**Selecting from crystals that contain cadmium by effective hole mass**

Calculations with PBEsol in Quantum ESPRESSO are run on 11 crystals that contain cadmium in turn. The aim is an effective hole mass of 0.165 mₑ. The tolerance is 0.040 mₑ. Earlier calculations give the minimum direct gap for every candidate. They are listed below.

```
candidate    structure  minimum direct gap (eV)
Mg2Cd2Te3Se       Fmm2                    1.327
Cd6TeSe5            R3                    0.459
CaCdC2O6           R-3                    4.347
Al2CdTe4           I-4                    1.675
ZnCdW2O8            P2                    2.950
MgZnCd2O4         Amm2                    0.352
Mg7CdTe2S6        P3m1                    0.694
Zn3CdHgSe5        Imm2                    0.399
CdHgSnSe2S2         C2                    0.745
Cs2CdPbBr6       Fm-3m                    2.502
Zn5Cd2S7           R3m                    1.387
```

In earlier results for crystals that contain cadmium, the minimum direct gap and the effective hole mass mostly rise together. Candidates with a larger minimum direct gap are therefore expected to have a larger effective hole mass. This guides the choice.

Mg2Cd2Te3Se is calculated first. It gives 0.298 mₑ.

The value exceeds the target. A crystal with a smaller minimum direct gap is chosen next: CdHgSnSe2S2, at 0.745 eV. It gives 0.261 mₑ.

This result is too high. The next candidate therefore has a smaller minimum direct gap. It is Cd6TeSe5, with a minimum direct gap of 0.459 eV. Its result is 0.156 mₑ.

Its result matches the target of 0.165 mₑ within the tolerance. This crystal is the one sought.